# Finding the share of Al replaced by Ti at which AlN (rock salt) reaches a wanted lattice parameter a

This search targets a lattice parameter a of 4.2066 Å (within 0.0100 Å) for AlN (rock salt), varying the share of Al replaced by Ti. All runs use r2SCAN in VASP 6.6.1. Runs can be performed at 0, 25, 50, 75 and 100 %, but not at any intermediate setting.

Starting at 50 %, we obtain 4.1632 Å.

Too low so far. To see which way to move, we add a run at 100 %, giving 4.2397 Å.

A straight line through the last two runs reaches the target at about 78 %. The nearest available setting, 75 %, gives 4.2065 Å.

This lies within the tolerance, which completes the search.